The question here is at which strain along [001] under uniaxial stress the mean nearest-neighbour distance of MnCoNi6 (Pmm2) reaches 2.449 Å, within 0.001 Å. We answer it with PET-OMat-S calculations in UPET. The available settings are limited to 0, +1.5, +3 and +4.5 %.

The first run, at 0 %, gives 2.470 Å. The value from the first run, made at one end of the range of settings, is too high. The remaining candidates all lie on one side of it. Taking +3 % next, we get 2.457 Å. A linear estimate from the last two runs points to about +4.8 %. The nearest setting we can use is +4.5 %, and it gives 2.449 Å. This is close enough to the target, and no further runs are needed.